Finding a crystal with a given volume per atom among crystals that contain caesium

PBEsol calculations in GPAW 26.7.0 are run on 12 crystals that contain caesium, one at a time, until one shows a volume per atom of 25.67 Å³ within 0.80 Å³.

The following table gives the mean atomic mass, already known, for each candidate.

| candidate | mean atomic mass (u) |
|---|---|
| CsKH2F4 (I422) | 31.25 |
| CsScBr3 (P6_3/mmc) | 83.52 |
| CsGeI2F (Pm) | 95.67 |
| CsMg2TlCl6 (P-6m2) | 59.86 |
| CsAuICl2 (Fmmm) | 105.54 |
| CsPbCl3 (cubic perovskite) | 89.29 |
| CsNiF3 (cubic perovskite) | 49.72 |
| CsRb2ScF6 (I4/m) | 46.28 |
| CsKF2 (P4/mmm) | 52.50 |
| CsRbSnCl6 (F-43m) | 61.09 |
| Cs4SnPbCl12 (P4/mmm) | 71.28 |
| Cs2SnPbBr6 (P4/mmm) | 107.12 |

Among crystals that contain caesium, a higher mean atomic mass has mostly gone with a larger volume per atom in earlier results, and the search uses this.

We begin with CsKH2F4. Its volume per atom comes out as 16.11 Å³. To raise the value, the next choice has a higher mean atomic mass: CsMg2TlCl6, with 59.86 u, giving 26.00 Å³. This crystal is the match, and the search concludes.